Which of 11 crystals of space group P4/mmm that contain silver reaches a density of 3.3 g/cm³, within 0.2 g/cm³, is settled by calculation. With PBE in VASP, the candidates are treated one at a time. What we know in advance is the mean atomic mass of each candidate, shown in the table below.

```
candidate  mean atomic mass (u)
SrAgI3                      115
RbAgBr2                      88
KAg4Sb3                     104
CsBe3Ag                      54
AgB                          59
AgSb2                       117
AgSn2SeI3                   115
ScAgSbCl                     78
Rb2Ag                        93
AgI2                        121
Ag3Os                       128
```

Earlier results for crystals of space group P4/mmm that contain silver show that those with a higher mean atomic mass mostly have a higher density. This guides the choice of the next candidate.

For KAg4Sb3, the first candidate, the calculation gives a density of 6.6 g/cm³. This is too high, so the next candidate should have a lower mean atomic mass: ScAgSbCl, with a mean atomic mass of 78 u. It gives 5.1 g/cm³. Too high. Following the rule of thumb, we choose AgB, whose mean atomic mass of 59 u is lower, and find 6.5 g/cm³. Against expectation, AgB ends up further from the target. The mean atomic mass is a guide, not a law, and the search continues. To bring the value down, we move to a lower mean atomic mass and take CsBe3Ag, at 54 u. The calculation gives 3.2 g/cm³. Its result lies within the tolerance of the target, so this is the crystal sought, found after four runs.